# Search among crystals of four elements for a given mean nearest-neighbour distance

Among 12 crystals of four elements, a crystal with a mean nearest-neighbour distance of 2.16 Å ± 0.03 Å is sought. Candidates are calculated one by one with HSE06 in the unnamed code. For all candidates the mean atomic mass is available in advance, as listed below.

| candidate | mean atomic mass (u) |
|---|---|
| Sc2InCu3O6 (C2/m) | 40.95 |
| ScGa4In3O12 (C2/m) | 43.01 |
| Ba2Al3GaO8 (P3) | 39.52 |
| Cu2ZnSnSe4 (I-4) | 78.38 |
| Bi4TeSO4 (Cmmm) | 105.96 |
| InHgPSe (R3m) | 106.34 |
| HgSn2Te2Se (I4/mmm) | 128.70 |
| Ba2ScTaO6 (Fm-3m) | 59.66 |
| Ba2RuBO6 (Fm-3m) | 48.25 |
| Nb4VC2N3 (P-6m2) | 48.86 |
| ZnAlAsSe (R3m) | 61.56 |
| FeCu3Se2S2 (Cmm2) | 58.57 |

For crystals of four elements, earlier results indicate that the mean nearest-neighbour distance is mostly larger when the mean atomic mass is higher. This is used to select candidates.

The search begins with Cu2ZnSnSe4, for which the calculated mean nearest-neighbour distance is 2.46 Å. Too high. Moving to a lower mean atomic mass, Ba2RuBO6 (48.25 u) is calculated next and gives 2.02 Å. By a linear estimate, the target corresponds to a mean atomic mass of roughly 57.84 u. Of those left, FeCu3Se2S2, at 58.57 u, is the closest and yields 2.30 Å. Linear estimate from the last two points: target at a mean atomic mass of about 53.41 u. Closest remaining candidate: Nb4VC2N3, at 48.86 u. Result: 2.18 Å. This meets the target within the tolerance, and the search among the crystals ends here.